Finding a crystal with a given change in volume per atom among palladium-doped crystals

The task is to find, among 12 palladium-doped crystals, one whose change in volume per atom equals -0.40 % within 0.07 %. Calculations with PET-OMAD-S in UPET 0.3.1 are done one candidate at a time. Each candidate's distance to the site's neighbours is available from earlier calculations. These values appear in the table that follows.

\begin{tabular}{lrrr}
\hline
candidate & crystal structure & defect & mean distance to neighbours (Å) \\
\hline
Li2NbOsO6 & R3 & Pd-doped, cell of 40 atoms & 2.1173 \\
Cu3SbSe4 & I-42m & Pd-doped, cell of 32 atoms & 2.4360 \\
WSi2 & I4/mmm & Pd-doped, cell of 27 atoms & 2.6500 \\
Ti6AuIr & Pm-3 & Pd-doped, cell of 32 atoms & 2.7953 \\
ZrAg & P4/nmm & Pd-doped, cell of 32 atoms & 3.0754 \\
InCuSe2 & I-42d & Pd-doped, cell of 32 atoms & 2.4622 \\
BaCu2As2 & I4/mmm & Pd-doped, cell of 25 atoms & 2.5097 \\
TiPt3 & P6\_3/mmc & Pd-doped, cell of 32 atoms & 2.7527 \\
MgCu4Sn & F-43m & Pd-doped, cell of 24 atoms & 2.5651 \\
Ir & fcc & Pd-doped, cell of 27 atoms & 2.7283 \\
Rh & fcc & Pd-doped, cell of 27 atoms & 2.6937 \\
Zn6Ni5Au & Pmmm & Pd-doped, cell of 24 atoms & 2.6094 \\
\hline
\end{tabular}

Among palladium-doped crystals, a larger distance to the site's neighbours mostly goes with a smaller change in volume per atom. We use this to guide the search. The search starts with Pd-doped Ir, which gives 0.09 %. This is too high. The next candidate should have a larger distance to the site's neighbours. We take Pd-doped TiPt3, with a distance to the site's neighbours of 2.7527 Å. It gives -0.10 %. The value is too high. A larger distance to the site's neighbours is called for, so Pd-doped Ti6AuIr comes next (2.7953 Å). The result is -0.31 %. Too high. We move to a larger distance to the site's neighbours and select Pd-doped ZrAg, with 3.0754 Å. There the value is -0.43 %. This is the crystal we were looking for.